Solution: choosing one of the crystals of three elements by its maximum zone-centre phonon frequency without LO shift

I want to find, among 9 crystals of three elements, one with a maximum zone-centre phonon frequency without LO shift of 641.2 cm⁻¹ within 20.0 cm⁻¹. Each candidate is calculated separately with PET-MAD-S 1.6 in UPET. The table below shows the bulk modulus for every candidate, taken from earlier calculations.

```
candidate,structure,bulk modulus (GPa)
WSiO4,Cmmm,299.79
Li2CuN,P3m1,70.22
In2SbP,P3m1,51.46
HfPtSi2,Pmn2_1,160.49
Hf4SiC3,P6_3/mmc,183.63
MgCuHg,Imma,79.92
Hf4Si3Ge,P2/m,117.67
HfTiGe2,Pmma,114.34
InCuSe2,P-4m2,58.81
```

Earlier results for crystals of three elements show that those with a higher bulk modulus mostly have a higher maximum zone-centre phonon frequency without LO shift. I use this to choose the next candidate.

I begin with Hf4Si3Ge and get a maximum zone-centre phonon frequency without LO shift of 360.1 cm⁻¹.

To bring the value up I need a higher bulk modulus, so I calculate Hf4SiC3 (183.63 GPa) and find 649.8 cm⁻¹.

That matches the target of 641.2 cm⁻¹ within the tolerance, so I stop here.